## Finding the biaxial strain in the (0001) plane that gives Ga2In2TeSe3 (P3m1) the wanted band gap

The question is at which biaxial strain in the (0001) plane the band gap of Ga2In2TeSe3 (P3m1) reaches 1.932 eV, within 0.030 eV. We answer it with PBE0@PBE calculations in GPAW 26.7.0. One thing to keep in mind: the structures were relaxed beforehand with a different method, r2SCAN+D3(BJ). Runs exist for -2.4, -1.6, -0.8 and 0 %. Those are the only settings we can pick from.

We start at 0 % and get 1.529 eV.
So the opening run was at the edge of the range, and it gave too low a value. There is no room to go further out, which means every remaining candidate is on one side. We take -0.8 % next and get 1.723 eV.
Using a straight line through the two latest runs, we'd expect the target at about -1.66 %. We run the nearest setting, -1.6 %, and get 1.913 eV.
That meets the target of 1.932 eV within the tolerance. The search took three runs in total.